LDA calculations in GPAW are used to find the thickness of a film with (11-20) faces that gives GaAlAs2 (P3m1) an ionisation energy of 5.30 eV. A result within 0.02 eV counts as a match. The crystal structures had been relaxed with r2SCAN before these calculations. The settings that can be computed are 4, 8, 12 and 16 Å.

At 16 Å, the first result is 5.19 eV.

The search began at the end of the range. That first value was too low. So the remaining settings all lie on one side. Next comes 8 Å, which gives 5.46 eV.

Since the target falls between the values at 8 Å and 16 Å, the next setting is 12 Å. It gives 5.30 eV.

This is within the tolerance of the target. The search ends.